At what pressure does NiSi2 (fluorite) reach a Fermi velocity of 6.60 ×10⁵ m/s, within 0.03 ×10⁵ m/s? I worked it out with WC calculations in Elk. The crystal structures come from a prior PBE relaxation. My runs are limited to 0, 4, 8 and 12 GPa, with nothing in between.

My first run was at 8 GPa, which gives 6.49 ×10⁵ m/s. This is below the target, but one run isn't enough to know where to go, so the second run was at 12 GPa, giving 6.34 ×10⁵ m/s. The straight line through the last two results hits the target around 5.1 GPa. The closest setting is 4 GPa, and that gives 6.66 ×10⁵ m/s. Between the neighbouring settings 4 GPa and 8 GPa, the result crosses 6.60 ×10⁵ m/s, yet both miss the tolerance. The best I have is 4 GPa, at 6.66 ×10⁵ m/s. If you draw a straight line between the two, it reaches 6.60 ×10⁵ m/s at about 5.4 GPa.